# Protocol: the share of Te replaced by Se needed for a target transverse speed of sound of CdTe (zinc blende)

At which share of Te replaced by Se does the transverse speed of sound of CdTe (zinc blende) come to 1.59 km/s, within 0.01 km/s? I settle this with PBE calculations in VASP. My calculations are restricted to the settings 0, 25, 50, 75 and 100 %, so I cannot evaluate any value in between.

The first run, at 100 %, gives 1.66 km/s.

Because the starting setting was already at the edge of the range and its result was too high, the search can only move in one direction. I take 50 % and obtain 1.59 km/s.

With this the target is met, and I close the search after two runs.